Data for SrRuO3 (I4/mcm): in-plane stress against biaxial strain in the (001) plane

At which biaxial strain in the (001) plane does the in-plane stress of SrRuO3 (I4/mcm) reach -1.557 GPa, within 0.300 GPa? This is determined by calculations with PBEsol in the unnamed code. No settings other than -1, -0.5, +0.5 and +1 % were considered in the calculations.

The value obtained in the first run, at +0.5 %, is 1.469 GPa. The next run used -1 %, which gave -3.108 GPa. This setting was chosen on the side indicated by physics, since more stretching needs more tensile stress and the preceding value was too high.

The target is estimated at about -0.49 % by a straight line through the two latest runs. The nearest setting that can be used is -0.5 %, and it gives -1.532 GPa. The deviation from the target is within the tolerance. The search was therefore closed.